At which biaxial strain in the (001) plane does the density of Zn3CdSe4 (P-43m) come to 5.356 g/cm³, within 0.008 g/cm³? Calculations with Stillinger-Weber in LAMMPS 22 Jul 2025 answer this. Only the settings -0.8, 0, +0.8 and +1.6 % are available for this search.

The first run, at +1.6 %, gives 5.339 g/cm³. So far the result is too low, and stretching a crystal usually lowers its density. The next run therefore uses +0.8 % and yields 5.381 g/cm³. No available setting meets the target of 5.356 g/cm³. It lies between the results for the neighbouring settings +0.8 % and +1.6 %, neither of which comes close enough. The nearer one, +1.6 %, gives 5.339 g/cm³, and linear interpolation places the target near +1.28 %.